I search for the biaxial strain in the (001) plane that gives Mg4MnO5 (I4/mmm) an in-plane stress of −5.67 GPa (tolerance 0.50 GPa), calculating with MACE-MPA-0 in MACE. My calculations are restricted to -2, -1, +1 and +2 %, so the answer has to come from those runs.

Starting point: +1 %, giving 2.36 GPa.

More stretching needs more tensile stress. With the current value too high, that points me to −1 %, and the run there gives −2.68 GPa.

From a straight line through the last two runs the target should lie at about −2.2 %. At −2 %, the closest I can use, I get −5.74 GPa.

That is inside the tolerance, and I need no further runs.